# Ag2Te (F-43m): finding the right pressure for a target mean nearest-neighbour distance

So for Ag2Te (F-43m), we're looking for the pressure where the mean nearest-neighbour distance comes out at 2.854 Å, within 0.001 Å. The runs are PET-MAD-S 1.6, done in UPET. Runs are possible at 0, 0.5, 1 and 2 GPa. That's the full list.

At 0 GPa, the result is 2.861 Å. That's our starting point. The last value was too high. We know pressure usually brings the atoms closer together. That tells us the side to search. 0.5 GPa is next, and it gives 2.854 Å. That is inside the tolerance. We end the search after two runs.